This search aimed to find the strain along a shortest lattice vector under uniaxial stress that brings the band gap of BiSbTeSe2 (single layer) to 0.727 eV, within 0.010 eV. All runs used RPBE in GPAW. All calculations started from structures that had been relaxed with PBEsol. Only the settings 0, +1, +2 and +4 % were available for the runs.

Starting at 0 %, we obtained 0.958 eV. After the first run at the end of the range gave too high a value, the only settings left were on one side of it. We ran +2 % next. The result was 0.856 eV. Following a straight line through the last two points, the target should be reached near +4.5 %. We used +4 %, the nearest available setting, and obtained 0.733 eV. That result met the target of 0.727 eV, and no further runs were made.

For reference, all runs are given below in the order in which they were performed.

<table>
<tr><th>strain (%)</th><th>band gap (eV)</th></tr>
<tr><td>0</td><td>0.958</td></tr>
<tr><td>2</td><td>0.856</td></tr>
<tr><td>4</td><td>0.733</td></tr>
</table>